The question is which of 15 films with (010) faces has an electron affinity of 4.364 eV. A tolerance of 0.090 eV is allowed. Each candidate is calculated one at a time with PBEsol in VASP 6.6.1. The table gives the band gap for each candidate. These values come from earlier calculations.

| candidate | crystal structure | film | band gap (eV) |
|---|---|---|---|
| Ge2PNO(010) | Cc | 6.2 Å | 1.3 |
| Al2GaAs2P(010) | Imm2 | 5.9 Å | 0.4 |
| Cd2SnO4(010) | – | 10 Å, Cd at the surface | 0.7 |
| Ta2O5(010) | Cmmm | 19.5 Å | 0.9 |
| Sc4AlInN6(010) | C2/m | 14.1 Å | 0.5 |
| AlGa3As3P(010) | Cm | 4.0 Å | 1.6 |
| Zn5TeSe2S2(010) | Imm2 | 4.0 Å | 1.9 |
| ZnCd3Ge4N8(010) | – | 14 Å, Zn at the surface | 1.1 |
| AlBN2(010) | Cm | 5.3 Å | 2.0 |
| ZrS2(010) | P2_1/c | 9.5 Å | 0.8 |
| Al2Ga3Sb3As2(010) | Cm | 4.2 Å | 1.3 |
| Cd3Se2S(010) | Imm2 | 6.4 Å | 1.6 |
| KLaC2O6(010) | C2/m | 5.0 Å | 3.9 |
| AlAgO2(010) | Pna2_1 | 3.4 Å | 1.6 |
| Al5InAs6(010) | Cm | 6.1 Å | 0.3 |

We limit the rule to films with (010) faces. For these, earlier results show that a larger band gap mostly means a smaller electron affinity. The next candidate is chosen accordingly.

We start with Cd2SnO4(010). The result is 5.269 eV.

The result lies above the target. So we move to a larger band gap. AlGa3As3P(010), with 1.6 eV, gives 3.772 eV.

Draw a straight line through the last two points. It meets the target near a band gap of 1.2 eV. ZnCd3Ge4N8(010) is closest, at 1.1 eV, and yields 5.096 eV.

The value is too high. We choose Ge2PNO(010), whose band gap is larger, at 1.3 eV. It returns 4.377 eV.

The result meets 4.364 eV. So this crystal is the answer.